The study seeks the pressure at which Si (diamond) has a mean nearest-neighbour distance of 2.343 Å, within 0.001 Å. We run PBE in VASP 6.6.1 to find it. Runs are available at 0, 1, 2 and 3 GPa and at no other setting.

A first calculation at 0 GPa gives 2.368 Å. The value so far is too high. Since pressure usually brings the atoms closer together, the search moves to 2 GPa, which gives 2.351 Å.

The last two runs define a straight line that hits the target at about 2.9 GPa. We calculate at the nearest available setting, 3 GPa, which gives 2.343 Å. This falls inside the tolerance, and no further run is needed.